We search 13 crystals that contain carbon for a transverse speed of sound of 6.18 km/s, within 0.08 km/s. Each candidate is calculated in turn with MACE-MPA-0 in MACE.

We already have the mean atomic mass for every candidate, as follows.

```
candidate     structure  mean atomic mass (u)
ZrTiCN           P4/mmm                  41.3
ZrHf3C3O           Pmmm                  84.8
Y2CO               R-3m                  51.5
In4CN3            Pm-3m                  64.2
Hf4TaC5          I4/mmm                  95.5
MgCo3C            Pm-3m                  42.6
Ti2Nb2MoC5         R-3m                  43.8
Ti5C2N3            R-3m                  30.5
Ta3Nb4VC8            Cm                  66.3
NbVC2            P4/mmm                  42.0
Nb4Al3C6       P6_3/mmc                  40.4
Al2CS             P-4m2                  24.5
Si3Ge5Sn2C10         C2                  40.2
```

Earlier data on crystals that contain carbon show a trend. A higher mean atomic mass mostly comes with a lower transverse speed of sound.

First candidate: ZrHf3C3O. Result: 3.79 km/s.

To bring the value up, a crystal with a lower mean atomic mass is chosen. This is Ti5C2N3 (30.5 u), which gives 6.16 km/s.

This meets the target of 6.18 km/s. The search ends here.